# Finding the pressure that gives ZnCd2SeS2 (P3m1) the wanted density

For ZnCd2SeS2 (P3m1), I look for the pressure that brings the density to 5.315 g/cm³, with a tolerance of 0.020 g/cm³. Each run is a Stillinger-Weber calculation in LAMMPS. I can only run the calculation at the following settings: 0, 1.5, 3, 4.5 and 6 GPa.

My first run is at 0 GPa. The result is 4.997 g/cm³. My result is too low at this point. Since pressure raises the density, the next setting should be 3 GPa. It gives 5.215 g/cm³.

A straight line through the last two runs reaches the target at about 4.4 GPa. The nearest setting available is 4.5 GPa, which gives 5.319 g/cm³. This result lies within the tolerance of the target value, so no further run is needed.

I collect every run described above in the following table, in the order in which they were made.

| pressure (GPa) | density (g/cm³) |
|---|---|
| 0 | 4.997 |
| 3 | 5.215 |
| 4.5 | 5.319 |